At which strain along [1-100] under uniaxial stress does the band gap of ZrSnSeS3 (P3m1) reach 0.380 eV, within 0.001 eV? We answer this with PBE+D3(BJ) calculations in GPAW. Calculations can be done at -1.5, -0.75, 0, +0.75 and +1.5 % only.

The search begins at 0 %, which gives 0.371 eV. This is too low. One run does not show which way to go, so a second run is made at -1.5 %. It gives 0.248 eV. Wrong direction. The next setting is +1.5 %, on the other side, which gives 0.380 eV. The target is met within the tolerance, and the search is complete.